**Finding a crystal with a wanted formation energy among crystals that contain tungsten**

Among 11 crystals that contain tungsten, which reaches a formation energy of 0.530 eV/atom to within 0.090 eV/atom? Calculations with VASP at the PBEsol level, one crystal at a time, decide it.

Candidates and their mean atomic mass, known beforehand:

| candidate | structure | mean atomic mass (u) |
|---|---|---|
| WPO5 | P4/nmm | 42.12 |
| HfW2CN2 | P-3m1 | 97.70 |
| WMoSbAsP2 | Cm | 89.74 |
| TaW2Mo3N6 | P3m1 | 76.71 |
| HfW2GeO10 | Pmm2 | 55.63 |
| ReW2O9 | P-3m1 | 58.16 |
| NbW2Si5Ge | Cm | 74.85 |
| CrW2O9 | P4/mmm | 46.97 |
| ZrWC | P4_2/mcm | 95.69 |
| ReW2S6O3 | Cmmm | 66.19 |
| WBi2 | I4/mcm | 200.60 |

Earlier results show that, for crystals that contain tungsten, the formation energy is mostly higher when the mean atomic mass is higher. This guides which candidate comes next.

The search begins with HfW2GeO10, at -2.244 eV/atom. Since the value is too low, we pick WBi2 with its higher mean atomic mass (200.60 u) and obtain 0.576 eV/atom. That is within tolerance. This crystal is the one looked for, and the search ends.